Memo: biaxial strain in the (100) plane needed to reach a target volume per atom for Mg2SiSnAs4 (I-4)

The task is to locate the biaxial strain in the (100) plane at which Mg2SiSnAs4 (I-4) reaches a volume per atom of 25.79 Å³, with a tolerance of 0.04 Å³. Calculations were done with r2SCAN in VASP. Runs are available only at -2, -1, 0, +1 and +2 %.

At 0 %, the starting point, the result is 25.45 Å³. The value so far is too low. Since stretching a crystal usually gives it more volume, the next run moves to +2 %, which gives 25.91 Å³.

Next, +1 %, between 0 % and +2 %, where the target must lie. It returns 25.69 Å³. Result of the search: no setting found. The target, 25.79 Å³, falls between the values for the neighbouring settings +1 % and +2 %, and neither is close enough. +1 % is nearer, at 25.69 Å³. Interpolating linearly, the target would be reached at about +1.5 %.

Each run discussed so far appears in the following table, listed in the order it was made.

```
strain (%)  volume per atom (Å³)
0                          25.45
2                          25.91
1                          25.69
```